Dependence of the mean nearest-neighbour distance of Nb4SiC3 (P6_3/mmc) on shear strain between [0001] and [1-100]

For Nb4SiC3 (P6_3/mmc), the shear strain between [0001] and [1-100] is adjusted until the calculated mean nearest-neighbour distance lies within 0.0010 Å of 2.2296 Å. All runs use PET-OMAD-S in UPET. Calculations are available only at the following settings: 0, +1.2, +2.4 and +3.6 %.

The first run, at 0 %, gives 2.2545 Å. With +1.2 %, the next run gives 2.2461 Å. This setting was chosen because the first run, made at the outermost available setting, gave a value above the target, which leaves settings on one side only. Assuming a straight line through the last two results, the target lies near +3.6 %. The run is made at the closest available setting, +3.6 %, and gives 2.2294 Å. The result lies within the tolerance, so the search ends here.